### Search over biaxial strain in the (11-20) plane for the density of BaTiO3 (R3m)

Goal: find the biaxial strain in the (11-20) plane at which BaTiO3 (R3m) has a density of 6.028 g/cm³, within 0.020 g/cm³. We use PBEsol calculations in the unnamed plane-wave code. The data set covers -1.6, -0.8, 0, +0.8 and +1.6 % and no other settings.

First run: at 0 %, 6.101 g/cm³.

The last value was too high. It is known that stretching a crystal usually lowers its density. The next run therefore uses +0.8 %, and the result is 6.026 g/cm³.

That is within the tolerance. In total the search took two runs.

Interpolating between the runs gives about +0.779 % for exactly 6.028 g/cm³.